Target: band gap of SiSnSe4 (C2) equal to 1.757 eV (tolerance 0.010 eV). Varied: biaxial strain in the (010) plane. Method: GLLB-SC, GPAW. All structures had been relaxed beforehand using PBEsol. No runs are provided outside the set -4.5, -3, -1.5 and 0 %.

The first run, at -3 %, gives 1.874 eV.
The result is too high. A second point at 0 % is needed to establish the direction. It gives 2.029 eV.
Fitting a straight line to the last two results puts the target near -5.3 %. The run at -4.5 %, the closest available setting, gives 1.755 eV.
The result matches 1.757 eV within the tolerance. The search ends after three runs.